**Finding the biaxial strain in the (100) plane at which Zr5HfN6 (C2/m) reaches a given mean nearest-neighbour distance**

We wish to determine the biaxial strain in the (100) plane for which Zr5HfN6 (C2/m) has a mean nearest-neighbour distance of 2.2383 Å, allowing a tolerance of 0.0010 Å. Each trial is a calculation with PET-OMAD-S, carried out in UPET. Runs may be carried out at -1, 0, +1 and +2 %, and at no other settings.

We begin at 0 %, which yields 2.2551 Å. Because stretching a crystal usually moves its atoms apart, a result that is too high tells us on which side of the current setting to look. The next run uses −1 % and yields 2.2380 Å. The result therefore meets the target within the tolerance. In total, two runs were needed. By interpolation between the runs, a value of precisely 2.2383 Å would be expected at about −0.98 %.